For ZnSiN2 (P3m1), I searched for the pressure that gives a band gap of 0.89 eV within 0.01 eV, using calculations with LDA (VWN) in FLEUR. The atomic positions and cell shapes come from a relaxation that I had done before with PBEsol. The settings available to me were 0, 1.5, 3 and 4.5 GPa, and no others.

At 0 GPa, where I began, the value came out as 0.85 eV.

I began with the extreme setting, but the value it gave was too low. All remaining settings lay on one side of it. With 3 GPa I obtained 0.93 eV.

A linear estimate from the last two runs put the target at about 1.5 GPa. I could not use that value exactly, so I ran 1.5 GPa instead and obtained 0.89 eV.

So the answer is 1.5 GPa, where the value is 0.89 eV. This took three runs.